**Pressure as a control parameter for the mean nearest-neighbour distance of LiAgH2O2 (Pm)**

For LiAgH2O2 (Pm), the pressure is sought at which the mean nearest-neighbour distance comes to 1.351 Å, with a tolerance of 0.001 Å. Each run is a PBEsol calculation in VASP 6.6.1. Calculations are available only at 0, 4, 8, 12 and 16 GPa.

The initial run is made at 0 GPa and gives 1.361 Å.

It is known that pressure usually brings the atoms closer together. Given a result that is too high, the search continued with 4 GPa, which gave 1.359 Å.

A straight line through the previous two results crosses the target at about 20.0 GPa. Taking the nearest available setting, 16 GPa, yields 1.341 Å.

A linear estimate from the last two runs places the target near 9.3 GPa. The closest setting that can be used is 8 GPa, and it yields 1.354 Å.

The target lies between the results at 8 GPa and 16 GPa, so the next run is made at 12 GPa, which lies between them. It gives 1.351 Å.

The result is close enough to 1.351 Å to lie within the tolerance, so the search stops here.